## Finding the biaxial strain in the (001) plane at which ThAu (Cmcm) reaches a given volume per atom

To find the biaxial strain in the (001) plane that gives ThAu (Cmcm) a volume per atom of 26.09 Å³ within 0.02 Å³, I ran r2SCAN calculations in the unnamed code. We can only run the calculations at 0, +0.5, +1 and +1.5 %.

The first run, at +0.5 %, gives 26.19 Å³. The value so far is too high. Since stretching a crystal usually gives it more volume, the next run was 0 %, which gave 26.09 Å³. This lies within the tolerance of the target, which ends the search.